### Setting the electronic permittivity of SiSn3C4 (P-43m) through the biaxial strain in the (001) plane

We determine the biaxial strain in the (001) plane for which the electronic permittivity of SiSn3C4 (P-43m) comes to 9.659, within 0.030, by a sequence of calculations with PBE in the unnamed code. At settings other than -2.4, -1.2, 0, +1.2 and +2.4 %, no runs could be done.

The calculation at 0 % serves as a starting point and gives 9.490. As the value is too low and its dependence on the setting is not yet known, a second calculation is performed at −1.2 %. It yields 9.361.

A straight line fitted through the two latest points meets the target near +1.6 %. The closest setting available, +1.2 %, yields 9.664. Since this value satisfies the tolerance, the search terminates after three runs.